Which of 13 films with (11-20) faces that contain phosphorus has an electron affinity of 3.381 eV, within 0.040 eV? Candidates are calculated one by one with HSE06@PBE in GPAW 26.7.0. These calculations start from structures relaxed with PBE.

Band gap of the candidates, from earlier calculations:

```
candidate         crystal structure                    film  band gap (eV)
GaInP2(11-20)                   R3m                   4.1 Å          2.610
InP(11-20)                 wurtzite                  14.7 Å          1.628
AlGaInP3(11-20)                P3m1                   8.0 Å          2.093
AlGa2As2P(11-20)               P3m1                   6.0 Å          1.030
AlInAsP(11-20)                  R3m                   8.2 Å          1.982
Ga2SbP(11-20)                     –  8 Å, Sb at the surface          1.827
GaAlP2(11-20)                  P3m1                   9.7 Å          2.393
AlGa2P3(11-20)                 P3m1                   7.8 Å          2.040
B3SbP2(11-20)                  P3m1                   8.5 Å          0.811
Mg2PBr(11-20)                   R3m                   8.5 Å          1.942
GaBP2(11-20)                   P3m1                   3.5 Å          1.975
AlGaIn2P4(11-20)               P3m1                   6.1 Å          1.849
GaInAsP(11-20)                  R3m                  10.4 Å          1.571
```

Earlier results on films with (11-20) faces that contain phosphorus show a trend: where band gap is larger, electron affinity is mostly smaller. Candidates are chosen with this in mind. The first crystal calculated is AlGaIn2P4(11-20), with an electron affinity of 4.163 eV. This is too high, so a crystal with a larger band gap comes next: GaInP2(11-20), whose band gap is 2.610 eV. It gives 3.354 eV. This crystal meets the target within tolerance. The search stops here.